This entry searches 14 crystals that contain silver for one with a Debye temperature of 201.1 K, within 10.0 K. Each candidate is calculated in turn with LDA in SIESTA.

To guide the choice, the mean atomic mass is known for all candidates:

```
candidate     structure  mean atomic mass (u)
AgMo3        Cu3Au type                 98.93
LiAgGeN2          P-4m2                 43.09
Zn2AlAgS4         I-42m                 49.23
NaGa2AgSe4          I-4                 73.27
AgAu3        Cu3Au type                174.69
CdCuAgGeTe4         I-4                108.36
InAgTeSe     I2_12_12_1                107.32
AlAg               R-3m                 67.43
GaInAg2Te4          I-4                113.84
CuAg2Sn            Pmm2                 99.50
Nb3Ag             Fm-3m                 96.65
Ag3Au2             R-3m                143.51
MgAg          CsCl type                 66.09
InAgO            P4/mmm                 79.56
```

In earlier results for crystals that contain silver, the ones with a higher mean atomic mass mostly had a lower Debye temperature. This serves as a guide for the search.

The search starts with AgMo3, which gives 407.7 K. To bring the value down, a crystal with a higher mean atomic mass is needed. AgAu3, with a mean atomic mass of 174.69 u, gives 183.0 K. Since the result is below the target, a crystal with a lower mean atomic mass comes next. Ag3Au2, at 143.51 u, gives 204.3 K. This is the crystal that was being looked for, so the search ends here.